## Finding the biaxial strain in the (11-20) plane that gives SiO2 (P6_222) the mean nearest-neighbour distance we want

The question was at which biaxial strain in the (11-20) plane the mean nearest-neighbour distance of SiO2 (P6_222) reaches 1.640 Å, within 0.001 Å. I answered it with Tersoff calculations in LAMMPS 22 Jul 2025. Keep in mind that the calculations can only be done at -0.8, 0, +0.8 and +1.6 %.

I started at 0 %, which gave 1.638 Å. With the current value too low, and given that stretching a crystal usually moves its atoms apart, the sensible next step was +0.8 %. It produced 1.640 Å. That was close enough, so the search ended after two runs.